Selecting from crystals that contain arsenic by density

Runs with optB86b-vdW in VASP are used to find a crystal with a density of 3.5 g/cm³, within 0.2 g/cm³. There are 9 crystals that contain arsenic to choose from, and they are calculated one at a time.

The following table gives the mean atomic mass of each candidate, known beforehand.

```
candidate   structure  mean atomic mass (u)
Li6AsP          P-6m2                  18.4
Ga4As3N         P-43m                  64.7
GaIn2Sb2As       P3m1                 103.0
Al2AsP          P-4m2                  40.0
BaRu2As2       I4/mmm                  97.9
GaInAs2           R3m                  83.6
YAs         rock salt                  81.9
Ta2Nb2AsP3         C2                  89.4
WAsBr            P3m1                 112.9
```

For crystals that contain arsenic, earlier results link mean atomic mass and density. A higher value of one mostly comes with a higher value of the other. The choice of candidates follows this.

1. Candidate 1 is WAsBr, with a density of 9.3 g/cm³.
2. The target is lower than this. A lower mean atomic mass is needed. Al2AsP, with 40.0 u, yields 3.0 g/cm³.
3. The value is below the target. The next candidate should have a higher mean atomic mass. Ga4As3N has 64.7 u, and it gives 5.4 g/cm³.

The mean atomic mass of the wanted crystal is expected between 40.0 u and 64.7 u. This follows from the results so far and the rule used in the search. No untried candidate falls between these values. The search closes after three runs. The nearest result is that of Al2AsP, at 3.0 g/cm³.